The question is at which biaxial strain in the (10-10) plane the mean nearest-neighbour distance of SiC (P3m1) comes to 1.869 Å, within 0.001 Å. It is settled by PET-OMat-S+D3(BJ) calculations run in UPET. Runs are possible only at -1, 0, +1 and +2 %.

Run one is at 0 % and gives 1.881 Å. Stretching a crystal usually moves its atoms apart. With the current value too high, that points to -1 %, which gives 1.869 Å. Target reached within the tolerance after two runs, so no further runs are needed.